A mean nearest-neighbour distance of 2.1038 Å, within 0.0004 Å, is targeted for SrTiO3 (cubic perovskite) by varying the shear strain between [001] and [110]. All runs were made in VASP with PBEsol. Runs can only be performed at the following settings: 0, +1.5, +3 and +4.5 %.

A first calculation was made at 0 %, giving 2.1093 Å. The first run was made at an extreme of the available settings, and its result was too high. Only settings on one side therefore remain, so +1.5 % was tried next. This gave 2.1064 Å.

A linear estimate from the last two runs puts the target at about +2.8 %. The closest setting available, +3 %, was used and gives 2.1036 Å. That lies within the tolerance, and no further runs were needed.